Target: an elastic constant C33 of 230.0 GPa, within 20.0 GPa. Candidates: 15 crystals that contain tantalum. Each is calculated in turn with SevenNet-l3i5, using SevenNet.

Earlier calculations give the volume per atom of each candidate:

```
candidate	structure	volume per atom (Å³)
Ta4VN5	I4/m	10.54
MgTaInC	P-6m2	16.75
Ti2Ta3NbN6	P-6m2	10.51
TaNb2CN2	P-6m2	11.28
TaNbN	P3m1	13.75
HfTaSiC	R3m	14.80
Ta3Nb3AlPt	R3	17.64
BaSrTa2O6	P4/mmm	13.78
Ta2VCN2	P3m1	10.38
KLaTa2O6	P4/mmm	13.41
Zr3Ta2C5	P-6m2	12.93
TaNbC	P3m1	14.19
Ta2Al8NiCu	P4/mmm	18.39
ScTaO4	I-4m2	13.54
LaCeTa2Te2	P4mm	29.62
```

Guide: among crystals that contain tantalum, earlier results link a larger volume per atom with a lower elastic constant C33 in most cases.

First candidate: TaNb2CN2, with 682.8 GPa.

The result is above the target. A larger volume per atom is needed, so Ta2Al8NiCu (18.39 Å³) comes next and gives 222.2 GPa.

With this result the target 230.0 GPa is met, and this crystal is the answer.